Strain normal to the plane of GeSnC14 (P-4m2) as a function of biaxial strain in the (001) plane

The objective is a strain normal to the plane of 0.46 % for GeSnC14 (P-4m2), to within 0.05 %, by adjusting the biaxial strain in the (001) plane. Each run is a PBE calculation in the unnamed plane-wave code. Only the following settings can be evaluated: -1, -0.5, +0.5 and +1 %.

The starting point is +0.5 %. The result there is −0.24 %. With the result too low, the next setting is chosen on the side indicated by physics: a crystal that is stretched in a plane usually gets thinner across it. The run at −0.5 % returns 0.24 %.

Using a linear estimate from the last two runs, the target lies at about −0.96 %. The nearest available setting, −1 %, gives 0.48 %. This is within the tolerance of the target, and the search ends.